### Which biaxial strain in its plane gives HfSnTe2Se2 (single layer) the work function we want?

Using PBEsol in VASP, we search for the biaxial strain in its plane at which the work function of HfSnTe2Se2 (single layer) equals 5.89 eV within 0.02 eV. The crystal structures had been relaxed with PBE before these calculations. The available runs cover 0, +1.2, +2.4 and +4.8 %, and no other settings.

Starting at 0 %, we obtain 5.56 eV. Our first run sat at the end of the range of settings, and its value came out too low. Only settings on one side remain, so we try +1.2 % next, which gives 5.67 eV. That moved toward the target, but not far enough. The next run is further on, at +2.4 %, and gives 5.77 eV. A straight line through the last two runs reaches the target at about +3.8 %. The nearest available setting is +4.8 %, which gives 5.89 eV. That meets the target of 5.89 eV within the tolerance, and the search ends.